### A screen of crystals of three elements by shear modulus

Among 10 crystals of three elements, we seek one whose shear modulus is 33.7 GPa within 4.0 GPa, calculating candidates one by one with PET-OMAD-S in UPET 0.3.1.

Values of the mean nearest-neighbour distance, known from earlier calculations, are given for each candidate in the table below.

| candidate | structure | mean nearest-neighbour distance (Å) |
|---|---|---|
| Pb3SeS2 | Immm | 2.9527 |
| Al2NiCu | Heusler | 2.5139 |
| ZnCd3Te4 | P-4m2 | 2.7504 |
| Rh2SbSe8 | P-1 | 2.4968 |
| Si3GeC2 | C222_1 | 1.9913 |
| SrMgSe2 | P4/mmm | 2.9491 |
| Sc3ZrN4 | Pm-3m | 2.2416 |
| BaSnO3 | cubic perovskite | 2.2338 |
| In6SbP5 | Cm | 2.5651 |
| InAgAu4 | R3 | 2.8861 |

Among crystals of three elements, a larger mean nearest-neighbour distance mostly goes with a lower shear modulus, according to earlier results. The search uses this trend to pick the next candidate. The search opens with ZnCd3Te4, at 15.6 GPa. A value that is too low calls for a smaller mean nearest-neighbour distance, so In6SbP5, whose mean nearest-neighbour distance is 2.5651 Å, is calculated next, giving 27.4 GPa. From a linear estimate, the target should correspond to a mean nearest-neighbour distance of about 2.4662 Å. Next is Rh2SbSe8, whose mean nearest-neighbour distance of 2.4968 Å is nearest to that, giving 31.1 GPa. This crystal is the one sought, which ends the search after three runs.